## Selection of crystals that contain arsenic by band gap

For 14 crystals that contain arsenic, the band gap is calculated successively with G0W0@PBEsol in VASP 6.6.1 until one is found with a value of 1.59 eV, within 0.04 eV. The calculations rest on crystal structures obtained beforehand by relaxation with PBE.

The following table lists the candidates together with their mean atomic mass, which is already known.

```
candidate           mean atomic mass (u)
AlIn2As2P (Cm)                     72.91
Al3As2P (I-4m2)                    43.63
Al2Ga2AsP3 (Amm2)                  45.16
B2SbAs (P3m1)                      54.58
Al3GaSb2As2 (Fmm2)                 68.00
AlGaInAsP2 (Pmm2)                  58.07
Ga3As2P (I-4m2)                    65.00
B6AsP2N3 (P31m)                    20.31
Al4AsP3 (P-4m2)                    34.47
GaIn2AsP2 (Imm2)                   72.71
AlGa2As2P (Imm2)                   57.87
Ga4As3P (P-43m)                    66.83
Na2Ca2SbAs (P4mm)                  53.80
Ga2AsP (Cm)                        61.34
```

The choice of candidates rests on earlier findings for crystals that contain arsenic, according to which their mean atomic masses and band gaps mostly vary in opposite directions.

The first calculation concerns AlIn2As2P and yields a band gap of 0.99 eV. Because this value is below the target, the next calculation concerns Na2Ca2SbAs, whose mean atomic mass is lower, at 53.80 u. It returns 1.63 eV. This crystal thus satisfies the condition of the search, which ends here.